**Selection of crystals of space group P6_3/mmc that contain molybdenum by volume per atom**

Which of 11 crystals of space group P6_3/mmc that contain molybdenum has a volume per atom of 14.695 Å³, within a tolerance of 0.200 Å³? To answer this, the volume per atom is computed for each candidate in turn with PBE in the unnamed plane-wave code. For all candidates, the mean atomic mass is available beforehand and appears in the table that follows.

\begin{tabular}{lr}
\hline
candidate & mean atomic mass (u) \\
\hline
Ir3Mo & 168.2 \\
VMoN2 & 43.7 \\
MoN & 55.0 \\
WMoN2 & 77.0 \\
MoP & 63.5 \\
Co3Mo & 68.2 \\
TiMoN2 & 43.0 \\
Ru3Mo & 99.8 \\
Rh3Mo & 101.2 \\
NiMoP2 & 54.1 \\
TiMo2N3 & 47.0 \\
\hline
\end{tabular}

Earlier results for crystals of space group P6_3/mmc that contain molybdenum show that those with a higher mean atomic mass mostly have a larger volume per atom, and this tendency guides the choice of candidates.

The search begins with NiMoP2, for which the calculation gives 13.571 Å³. This result is too low, so a crystal with a higher mean atomic mass is taken next: Co3Mo, whose mean atomic mass is 68.2 u. It gives 11.513 Å³. The result for Co3Mo moved away from the target, contrary to the rule of thumb, which shows that the mean atomic mass does not determine the outcome alone. The search continues nonetheless. Since the value falls short of the target, the search turns to a crystal with a higher mean atomic mass, namely Ru3Mo (99.8 u). The result is 14.229 Å³. According to a straight line through the two most recent results, the target corresponds to a mean atomic mass of about 105.2 u. The candidate closest to this value is Rh3Mo, with 101.2 u, and it produces 14.289 Å³. The value lies below the target. The next candidate is therefore Ir3Mo, with a higher mean atomic mass of 168.2 u, and its calculation yields 14.646 Å³. This crystal is therefore the one sought, and the search concludes.